The aim is to find, among 12 crystals that contain cerium, one whose elastic constant C13 comes to 31 GPa, within 4 GPa. I ran MACE-MPA-0 in MACE for one candidate at a time. Each candidate's formation energy is known from earlier calculations and is given in the following table.

| candidate | formation energy (eV/atom) |
|---|---|
| Ce2AsP (R-3m) | -1.4551 |
| CeGaNi2As (I4mm) | -0.6762 |
| CeTi2Si2Sb (P4mm) | -0.4330 |
| Ce2TiO6 (P-3m1) | -3.3336 |
| CeLu2H9 (P-3m1) | -0.6120 |
| CeTiSO2 (P4/mmm) | -2.5767 |
| CeYO3 (P3m1) | -3.5384 |
| CeAsO4 (I4_1/a) | -2.4258 |
| CeTi2Sn2Sb (P4mm) | -0.2691 |
| Ce2AlRuO6 (P4/mmm) | -2.6626 |
| CeCuAgGe2 (I-4m2) | -0.4079 |
| CeTi2Ge2Sb (P4mm) | -0.4391 |

Among crystals that contain cerium, the earlier calculations mostly pair a higher formation energy with a lower elastic constant C13. I applied this rule only to crystals that contain cerium when choosing the next candidate.

For the first candidate, CeLu2H9, I obtained 40 GPa. Too high. I picked CeCuAgGe2 next, with a higher formation energy of -0.4079 eV/atom, and obtained 65 GPa. The result for CeCuAgGe2 moved away from the target, against the rule of thumb, so the formation energy is not all that counts here. I carried on with the search regardless. Since the result was too high, the next candidate needed a higher formation energy. I chose CeTi2Sn2Sb, with -0.2691 eV/atom, and got 30 GPa. This crystal is the one I was looking for, so the search ends here.